To find the share of Se replaced by S that brings the lattice parameter b of MgZn2CdSe4 (Cm) to 4.129 Å (within 0.010 Å), a series of PET-OMat-S calculations was run in UPET 0.3.1. Only the following settings can be checked: 0, 25, 50, 75 and 100 %.

First, at 75 %: 4.042 Å.

Since the value is too low and the direction is not yet known, a second run was made at 25 %. It gives 4.129 Å.

Since this is within tolerance, the search ends after two runs.